The target is a change in volume per atom of -2.077 %, with a tolerance of 0.100 %. The candidates are 9 point defects in crystals that contain bismuth. The change in volume per atom comes from PBE+D3(BJ) calculations in Quantum ESPRESSO, one crystal at a time. For each candidate, the distance to the site's neighbours is known from earlier calculations. The values follow.

| candidate | crystal structure | defect | mean distance to neighbours (Å) |
|---|---|---|---|
| BiSbTe2Se | R3m | 14.3% As | 2.9631 |
| BiSe | P-3m1 | 4.17% Sb | 2.9227 |
| Bi2Sb2Se3S3 | Pm | 16.7% P | 2.6749 |
| Bi6TeSe5 | P3m1 | Cl-doped, cell of 36 atoms | 2.9438 |
| BiSb3Te6 | R3m | 5.56% P | 2.6551 |
| BiSbTe3 | Cm | 16.7% As | 2.7955 |
| Bi2Te2Se | R-3m | 25% Sb, −1% biaxial strain in the (0001) plane | 3.1214 |
| BiSI | Pnma | Se-doped, cell of 24 atoms | 2.8150 |
| BiSb3Te5S | R3m | As-doped, cell of 40 atoms | 2.7813 |

Among point defects in crystals that contain bismuth, those with a larger distance to the site's neighbours mostly have a larger change in volume per atom. The search uses this as a guide.

The search starts with Cl-doped Bi6TeSe5. The result is 0.596 %. Above the target. The search turns to Bi2Sb2Se3S3 with 16.7% P, whose distance to the site's neighbours is 2.6749 Å, a smaller value. Its result is -1.138 %. The result is above the target. The next candidate should have a smaller distance to the site's neighbours. BiSb3Te6 with 5.56% P, at 2.6551 Å, gives -2.100 %. The search ends with this crystal, after three runs. Its result is within the tolerance.